We sought the biaxial strain in the (0001) plane at which the mean nearest-neighbour distance of Sc3Al2N5 (R-3m) reaches 2.0819 Å to within 0.0030 Å, using AM05 calculations in VASP. Runs are available at -4.5, -3, -1.5 and 0 % and at no other settings.

The first run was performed at 0 % and gave 2.1370 Å. The next setting, -1.5 %, was selected on physical grounds: the value so far was too high, and stretching a crystal usually moves its atoms apart. This run gave 2.1186 Å. A linear estimate based on the last two runs places the target near -4.5 %. We therefore calculated at -4.5 %, the closest available setting, and obtained 2.0823 Å. With this value inside the tolerance, the search was concluded.

The runs set out above are listed again below, in the order in which they were completed.

| strain (%) | mean nearest-neighbour distance (Å) |
|---|---|
| 0 | 2.1370 |
| -1.5 | 2.1186 |
| -4.5 | 2.0823 |